**Finding the pressure that gives TiSe2 (CdI2 type) a chosen Fermi velocity**

Problem: find the pressure for which the calculated Fermi velocity of TiSe2 (CdI2 type) lies within 0.02 ×10⁵ m/s of 4.39 ×10⁵ m/s. Method: LDA (VWN), in FLEUR MaX-R8.1. The atomic positions and cell shapes come from an earlier relaxation with PBE+D3(BJ). Only the following settings are available for runs: 0, 1, 2 and 4 GPa.

At 4 GPa, the starting point, the result is 4.66 ×10⁵ m/s. The result at the extreme setting exceeds the target, which leaves settings on a single side. Of these, 1 GPa is the next to run, and it returns 4.39 ×10⁵ m/s. This result is close enough to the target of 4.39 ×10⁵ m/s, and we stop here after two runs.